### Search among crystals of space group P-6 for a target Young's modulus

Target: a Young's modulus of 157.0 GPa, within 4.0 GPa. Candidates: 9 crystals of space group P-6. Each is calculated in turn with SevenNet-0 in SevenNet.

Known mean nearest-neighbour distance, taken from earlier calculations, per candidate:

```
candidate    mean nearest-neighbour distance (Å)
Ti6GaBSb                                  2.5496
TaNbC2                                    2.1366
Ta4NbVN6                                  2.0775
TaNbVN3                                   2.0857
Ti3Ir3Si2Ge                               2.5206
Hf2Ru2AsP                                 2.5319
Ta2NbN3                                   2.0932
Ti3Co3Si2Ge                               2.4254
Ta2Co12P7                                 2.2208
```

For crystals of space group P-6, earlier results indicate that the Young's modulus is mostly lower where the mean nearest-neighbour distance is larger. The search uses this to decide which candidate to try.

Ti3Co3Si2Ge is calculated first. It gives 139.5 GPa. Too low. Next is a crystal with a smaller mean nearest-neighbour distance, Ta2Co12P7 at 2.2208 Å. Result: 131.7 GPa. Ta2Co12P7 goes against the rule of thumb. Its result is further from the target. The mean nearest-neighbour distance alone does not decide. The search continues. Since the value is too low, the next choice is TaNbVN3, with a smaller mean nearest-neighbour distance of 2.0857 Å. The calculation returns 154.7 GPa. This is the crystal searched for. The search ends.